The question considered here is which of 9 films with (010) faces has an ionisation energy of 5.16 eV, within 0.06 eV. The ionisation energy is calculated for one candidate at a time with PBE in GPAW.

The table below gives, for each candidate, the mean nearest-neighbour distance obtained in earlier calculations.

| candidate | crystal structure | film | mean nearest-neighbour distance (Å) |
|---|---|---|---|
| AlAgSeS(010) | Cc | 12.5 Å | 2.38 |
| Ge2TeS(010) | Cm | 4.0 Å | 2.53 |
| AlGa4As5(010) | Cm | 4.1 Å | 2.43 |
| HfSnO4(010) | Cmmm | 13.8 Å | 2.04 |
| BiSbTe2S(010) | C2/m | 4.2 Å | 2.65 |
| Pb5Se2S3(010) | Immm | 12.2 Å | 2.80 |
| SiGeN2O(010) | Cm | 4.5 Å | 1.70 |
| Si2Ge2SnC(010) | Cm | 3.7 Å | 2.07 |
| AlGa3InAs5(010) | Cm | 4.1 Å | 2.46 |

Among films with (010) faces, a larger mean nearest-neighbour distance has generally gone together with a lower ionisation energy in earlier results, and the search makes use of this.

The first calculation concerns Pb5Se2S3(010), and the result is 4.48 eV. Since the value is too low, Ge2TeS(010) is calculated next, its mean nearest-neighbour distance (2.53 Å) being smaller. The result is 4.99 eV. On a linear estimate from the two most recent results, the target corresponds to a mean nearest-neighbour distance near 2.44 Å. The closest remaining candidate is AlGa4As5(010), at 2.43 Å. Its result is 5.33 eV. According to a linear estimate, a mean nearest-neighbour distance of approximately 2.48 Å should meet the target. The nearest of the remaining crystals is AlGa3InAs5(010), whose mean nearest-neighbour distance is 2.46 Å, and the calculation gives 5.30 eV. The search ends without a match. From the results so far and the rule that guided the search, the wanted crystal should have a mean nearest-neighbour distance between 2.46 Å and 2.53 Å. None of the untried candidates falls in that range. The closest result was that of AlGa3InAs5(010), at 5.30 eV.